# Selecting from crystals of space group F-43m by band gap

We seek, among 13 crystals of space group F-43m, a crystal whose band gap is 4.36 eV to within 0.10 eV. Each candidate is calculated in turn using PBEsol+U in Quantum ESPRESSO 7.5. The crystal structures were relaxed beforehand with PBEsol.

The mean atomic mass is already known for each candidate:

```
candidate,mean atomic mass (u)
BaSrNiWO6,56.3
BaSrVGaO6,44.2
SnSiO4,35.1
HfSiO4,45.1
CsNaMnF6,36.1
SiGeO4,27.5
Mg4SiPbO8,32.9
CsKMnF6,37.9
Mg4TiSiO8,21.5
ZnCdRh4O8,51.2
Mg4SiGeO8,23.3
TiSiO4,23.3
CsRbMnF6,43.0
```

In earlier results for crystals of space group F-43m, crystals with a higher mean atomic mass mostly have a smaller band gap. This rule, which applies to crystals of space group F-43m, directs the search.

The first run concerns CsRbMnF6 and gives 3.01 eV.

The result falls short of the target. We therefore choose Mg4SiPbO8, whose mean atomic mass is lower (32.9 u), and obtain 1.72 eV.

Mg4SiPbO8 does not follow the expected trend, and its result lies further from the target. Factors other than the mean atomic mass play a part. We continue. Since the result is too low, I chose a crystal with a lower mean atomic mass next, namely Mg4TiSiO8 (21.5 u), and it gives 4.87 eV.

This result is too high. A crystal with a higher mean atomic mass is tried next. That is SiGeO4, with a mean atomic mass of 27.5 u. It gives 4.29 eV.

Since this agrees with the target 4.36 eV, the crystal sought has been found.